### A target shear modulus among crystals of three elements

Among 11 crystals of three elements, we look for one with a shear modulus of 33 GPa within 3 GPa. PBEsol calculations in VASP handle one candidate after the other.

The table below shows the mean nearest-neighbour distance of each candidate, as found in earlier calculations.

| candidate | mean nearest-neighbour distance (Å) |
|---|---|
| MgHgSe2 (P6_3mc) | 2.6013 |
| Mn2ReSi (Heusler) | 2.4697 |
| Zr2PC (P-3m1) | 2.4205 |
| TiPtSi2 (Pmmm) | 2.5945 |
| LiGa2Ir (Heusler) | 2.6051 |
| Sc6GaTe2 (P-62m) | 2.8564 |
| Rb3AgBr4 (Pm-3m) | 3.2829 |
| K4ZnAs2 (R-3m) | 2.8961 |
| K2IBr (P4/mmm) | 3.4060 |
| GaBiO3 (P6_3/mmc) | 2.0165 |
| MgGeN2 (I-42d) | 1.9247 |

This trend holds for crystals of three elements in earlier results: as the mean nearest-neighbour distance gets larger, the shear modulus mostly gets lower. It guides which candidate comes next.

1. First, we calculate K4ZnAs2 and obtain 8 GPa.
2. Too low, so we choose TiPtSi2, whose mean nearest-neighbour distance is smaller at 2.5945 Å. Its result is 34 GPa.

This crystal reaches the target of 33 GPa within the tolerance, and the search stops.